The pressure at which the minimum direct gap of Ta3VO10 (Pm) reaches 1.758 eV within 0.010 eV is sought. It is determined by WC calculations with GPAW 26.7.0. Relaxation of the crystal structures had been carried out with LDA in advance. Results can be obtained at 0, 3, 6 and 12 GPa and at no intermediate or additional settings.

A first run is made at 0 GPa, giving 1.677 eV. A result below the target was obtained at the very first setting, which lay at one end of the range. Only one direction was therefore left open, and 6 GPa was run next, giving 1.808 eV. A linear estimate from the last two runs puts the target near 3.7 GPa. At 3 GPa, the closest setting available, 1.754 eV is obtained. The target of 1.758 eV is thus met within the tolerance, and the search is concluded after three runs.

The table below gives every run described above, in the sequence in which the runs were carried out.

| pressure (GPa) | minimum direct gap (eV) |
|---|---|
| 0 | 1.677 |
| 6 | 1.808 |
| 3 | 1.754 |